### Screening crystals that contain gallium for a chosen minimum direct gap

Which of 8 crystals that contain gallium has a minimum direct gap of 3.169 eV, within 0.080 eV? We calculate the minimum direct gap one candidate at a time with r2SCAN in the unnamed plane-wave code. Geometries were taken from an earlier relaxation with PBEsol.

Known values of the mean atomic mass for the candidates:

```
candidate           mean atomic mass (u)
Ga2In2AsP3 (Cm)                     67.1
GaAlN2 (Pmc2_1)                     31.2
ScAl2Ga3N6 (P3m1)                   32.7
Ga4InN5 (R-3m)                      46.4
AlGaInAs3 (C222_1)                  72.7
ScGa2In3N6 (Cm)                     51.1
GaInAs2 (R3m)                       83.6
Sc4GaInN6 (Pm)                      37.4
```

Earlier results for crystals that contain gallium show that a higher mean atomic mass mostly goes with a smaller minimum direct gap. This guides the choice. The first candidate is GaAlN2. Its minimum direct gap comes out as 3.544 eV. Since the result is too high, the next candidate has a higher mean atomic mass: ScAl2Ga3N6, at 32.7 u, giving 3.118 eV. This crystal fits, and the search is done after two runs.